### Selection of a crystal with a given ionisation energy from a set of films with (100) faces

The task is to identify which of 17 films with (100) faces has an ionisation energy of 4.552 eV within 0.100 eV. Candidates are calculated one after another with PBE, using CP2K 2026.2. The crystal structures were relaxed beforehand with LDA.

The following table lists the band gap of the candidates as determined in earlier calculations.

| candidate | crystal structure | film | band gap (eV) |
|---|---|---|---|
| HfO2(100) | P4_2/nmc | 14.1 Å | 3.957 |
| HfTiO4(100) | I-4m2 | 5.8 Å | 2.605 |
| Si2GeSn(100) | Pmma | 6.0 Å, H-capped | 0.831 |
| SrTiO3(100) | I4/mcm | 8.2 Å | 2.549 |
| LaLuO3(100) | Pnma | 5.9 Å | 2.923 |
| ZrHfO4(100) | Pmmn | 3.5 Å | 3.664 |
| ScIn3Te4(100) | I-42m | 4.1 Å | 0.681 |
| Li3AlGa2O6(100) | C2/m | 12.9 Å | 2.231 |
| Zr2TeSO2(100) | P2_1 | 17.4 Å | 1.059 |
| ZrTi3O8(100) | Cmmm | 9.7 Å | 1.603 |
| Si3Ge2C(100) | I-4m2 | 3.6 Å | 0.197 |
| Ga2InAs3(100) | Imm2 | 8.1 Å | 1.013 |
| ScInN2(100) | C2/m | 13.6 Å | 1.628 |
| RbGaF4(100) | I-4m2 | 14.8 Å | 4.870 |
| Ga2S3(100) | Imm2 | 12.6 Å | 1.948 |
| ZrO2(100) | Pca2_1 | 5.2 Å | 3.854 |
| Cs2TiIBrCl4(100) | I4mm | 7.4 Å | 1.579 |

The choice of the next candidate was guided by earlier results for films with (100) faces, according to which the ionisation energy mostly rises with the band gap. Starting with Ga2InAs3(100), a value of 4.896 eV is obtained. A crystal with a smaller band gap is required because the result lies above the target. Si2GeSn(100), with a band gap of 0.831 eV, is calculated next and gives 4.519 eV. As this value lies within the tolerance of the target, the search among the crystals was concluded with this candidate.